This section determines the biaxial strain in the (010) plane that brings the volume per atom of Ba3Ti2SnO9 (Cmmm) to 13.78 Å³, to within 0.02 Å³, using SevenNet-0 as implemented in SevenNet. Calculations are available only at the settings -0.75, 0, +0.75 and +1.5 %.

Starting at 0 %, the calculation produces 13.64 Å³.

The value so far is too low. Since stretching a crystal usually gives it more volume, the next run used +1.5 %, which gave 13.92 Å³.

A linear estimate from the last two results places the target near +0.75 %. The closest setting that can be used is +0.75 %, and it yields 13.78 Å³.

The result falls within the tolerance, which ends the search after three runs.

All of the runs described so far are collected in the following table in the order in which they were made.

<table>
<tr><th>strain (%)</th><th>volume per atom (Å³)</th></tr>
<tr><td>0</td><td>13.64</td></tr>
<tr><td>1.5</td><td>13.92</td></tr>
<tr><td>0.75</td><td>13.78</td></tr>
</table>